Which of the 10 crystals of space group Cm that contain nitrogen has a minimum direct gap within 0.08 eV of 3.20 eV? I calculated the candidates in turn with r2SCAN, using VASP. The geometries used here come from an earlier relaxation with PBEsol. Below, the candidates are listed with their mean atomic mass, known in advance.

| candidate | mean atomic mass (u) |
|---|---|
| ScGaInN3 | 45.25 |
| Sc2AlN3 | 26.49 |
| Al2InBN4 | 29.45 |
| YInN2 | 57.94 |
| Y3Sc4N7 | 38.90 |
| Y2Al3BN6 | 29.47 |
| Al7BN8 | 19.48 |
| ScInN2 | 46.95 |
| InB2PN2 | 32.57 |
| Al3In2BN6 | 33.79 |

The choice of the next candidate is guided by earlier results for crystals of space group Cm that contain nitrogen, in which a higher mean atomic mass mostly coincided with a smaller minimum direct gap. The first candidate is InB2PN2, with a calculated minimum direct gap of 1.13 eV. That is too low, so the next candidate should have a lower mean atomic mass: Al7BN8, at 19.48 u. It gave 4.74 eV. A linear estimate from the last two points places the target near a mean atomic mass of 25.06 u. The closest remaining candidate is Sc2AlN3, at 26.49 u, which yielded 2.71 eV. I have to report that the search did not turn up the crystal. From the data collected so far, and following the selection rule, its mean atomic mass ought to lie between 19.48 u and 26.49 u. No candidate that has not yet been tried sits in that window. For reference, the closest result was 2.71 eV for Sc2AlN3.